## Finding a crystal with a set band gap among crystals of space group C2/m that contain nitrogen

Which of 10 crystals of space group C2/m that contain nitrogen had a band gap of 0.252 eV, within 0.040 eV? We calculated one candidate after another with WC in FLEUR MaX-R8.1. Structural relaxation had been done separately, with PBE.

The known mean atomic mass of all candidates is given below.

```
candidate   mean atomic mass (u)
YSc2Al2N5                   30.3
Sc5GaN6                     31.5
Zr2Hf4NbN7                  77.7
Sc2InN3                     41.1
Sc4AlN5                     27.7
Zr5C2N3                     52.2
Ti4NbN5                     35.4
Zr2Ti3N5                    39.6
YSc2N3                      36.8
ScAl2Ga2N5                  30.8
```

Among crystals of space group C2/m that contain nitrogen, earlier results had shown that the band gap was mostly smaller where the mean atomic mass was higher. We used this to pick candidates.

1. For the first candidate, YSc2Al2N5, the band gap came out as 0.567 eV.
2. To bring the value down, we picked YSc2N3, with a higher mean atomic mass of 36.8 u, and obtained 0.000 eV.
3. A straight line through the last two results put the target at a mean atomic mass of about 33.9 u. Of those left, Ti4NbN5 came nearest, at 35.4 u, and gave 0.000 eV.
4. To bring the value up, we picked ScAl2Ga2N5, with a lower mean atomic mass of 30.8 u, and obtained 2.043 eV.
5. The linear estimate pointed to a mean atomic mass of about 34.8 u. Among the remaining candidates, Sc5GaN6 was nearest with 31.5 u, and it gave 0.233 eV.

It met the target of 0.252 eV, so no further crystals were examined.